To find the biaxial strain in the (11-20) plane at which the density of HgZnTe2 (R3m) is 6.45 g/cm³, within 0.01 g/cm³, I ran a series of calculations with PBE in VASP. Bear in mind that the calculations can be set up at 0, +1.2, +2.4 and +3.6 % and at no other settings.

To begin with I tried 0 %, which gave 6.54 g/cm³. Since the value was too high and stretching a crystal usually lowers its density, the sensible next step was +2.4 %. It gave 6.35 g/cm³. A linear estimate from the last two runs gives roughly +1.1 %, and since +1.2 % is the nearest available setting, I ran that and obtained 6.45 g/cm³. Since this lies within the tolerance, the search was complete after three runs.